For KTiSeO (Pmm2), we need the biaxial strain in the (100) plane at which its Fermi velocity comes to 1.997 ×10⁵ m/s within 0.009 ×10⁵ m/s. We find it with PBEsol runs in VASP 6.6.1. We can run at -1.5, -0.75, 0, +0.75 and +1.5 % only.

Starting at 0 %, the calculation yields 1.939 ×10⁵ m/s.

The value is below the target. With only one point, the direction is unclear, so we try −1.5 % and get 1.823 ×10⁵ m/s.

Next, a linear estimate: about +0.75 %. The nearest available setting is +0.75 %, and it gives 1.973 ×10⁵ m/s.

Going further in the same direction, +1.5 % returns 1.998 ×10⁵ m/s.

This lies within the tolerance of the target, so the search ends after four runs.